## Cu (fcc): which biaxial strain in the (001) plane gave the density we were after

We used GPAW with PBE to work out which biaxial strain in the (001) plane gave Cu (fcc) a density of 8.797 g/cm³, allowing 0.005 g/cm³ either way. Only the settings -0.8, 0, +0.8 and +1.6 % are admissible for the calculations.

At 0 %, the starting point, the calculation gave 8.747 g/cm³.

At this point the value was too low. We knew that stretching a crystal usually lowers its density, so we moved to -0.8 %, which gave 8.794 g/cm³.

So we had hit the target within the tolerance and stopped.